We have been determining, by calculation with MACE-MPA-0 in MACE, which biaxial strain in the (0001) plane gives Al3InO6 (R3) a density of 4.89 g/cm³ to within 0.01 g/cm³. Only the settings 0, +0.8, +1.6 and +2.4 % were available for runs, and no values between them have been computed.

The first run, at 0 %, gave 4.99 g/cm³.

The value obtained so far was too high, and since stretching a crystal usually lowers its density, the search moved to +1.6 %, which gave 4.88 g/cm³.

That is close enough to the target of 4.89 g/cm³, and no further runs were needed.